We want to know the pressure for which the basal-plane product of resistivity and mean free path of IrO2 (rutile) comes to 10.663 ×10⁻¹⁶ Ω m² within 0.004 ×10⁻¹⁶ Ω m². Calculations with r2SCAN, carried out in the unnamed code, will tell us. For this task, the runs have been set up at 0, 1.5, 3 and 6 GPa and at no other settings.

The first calculation, at 0 GPa, yields 10.693 ×10⁻¹⁶ Ω m². Since the first run already sat at an end of the range and came out too high, the search can only move the other way. 3 GPa gives 10.653 ×10⁻¹⁶ Ω m². Because the target falls between the results for 0 GPa and 3 GPa, we move to 1.5 GPa, between these two settings, and get 10.662 ×10⁻¹⁶ Ω m². That is close enough to the target of 10.663 ×10⁻¹⁶ Ω m², and the search stops after three runs.